At which strain along [0001] under uniaxial stress does the density of Ti (P6/mmm) reach 4.83 g/cm³, within 0.01 g/cm³? This question is answered by calculations with HSEsol in the unnamed code. The setup permits calculations at -1.5, -0.75, 0, +0.75 and +1.5 %, and no other values can be chosen.

Starting at +1.5 %, the value comes out as 4.78 g/cm³.

Because the current value is too low and stretching a crystal usually lowers its density, the setting is moved accordingly. The run at 0 % gives 4.83 g/cm³. The result falls within the tolerance, and the search stops after two runs.